At which share of Si replaced by Ga does the distance to the site's neighbours of HfTiSi4 (Amm2) come to 2.671 Å, within 0.002 Å? We answer this with calculations using PBEsol in VASP. Calculations were possible only at 0, 5, 12.5 and 25 %.

Starting with 12.5 %, we get 2.658 Å.
Since the value is too low and one run leaves the direction open, we add a run at 0 %, giving 2.625 Å.
The last change took us further from the target, so 25 %, on the other side, comes next. It gives 2.670 Å.
Since the result now agrees with the target within the tolerance, no further runs are needed.